# Determination of the biaxial strain in its plane that yields a target film height in Sn2Pb2I7Br (single layer)

We determine the biaxial strain in its plane at which the film height of Sn2Pb2I7Br (single layer) reaches 3.668 Å to within 0.010 Å, using PBE calculations performed with VASP 6.6.1. The available runs are restricted to settings of 0, +1, +2 and +4 %.

We begin at +4 %, which gives 3.558 Å. A result that is too low at the outermost setting leaves only one direction open. The subsequent run therefore used +1 %, for which the value was 3.714 Å. The straight line through the preceding two runs meets the target at roughly +1.9 %. At the nearest available setting, +2 %, the result is 3.663 Å. The result agrees with the target of 3.668 Å within the tolerance, which concludes the search.